# Finding the thickness of a film with (110) faces that gives HgTe (zinc blende) a target band gap

This workflow looks for the thickness of a film with (110) faces that brings the band gap of HgTe (zinc blende) to 1.31 eV, with a tolerance of 0.05 eV. The calculations use PBEsol in GPAW. The set of settings for which runs can be carried out is fixed to 4.6, 6.9, 9.2 and 11.5 Å.

The first run, at 11.5 Å, gives 0.43 eV. Because the first run was made at an extreme setting and came out too low, every remaining choice lies on one side of it. The workflow therefore moves to 6.9 Å, and this run returns 0.79 eV. Since the result moved toward the target but fell short, the next setting is 4.6 Å, further in the same direction. It gives 1.33 eV. This value matches 1.31 eV within the tolerance, which ends the search.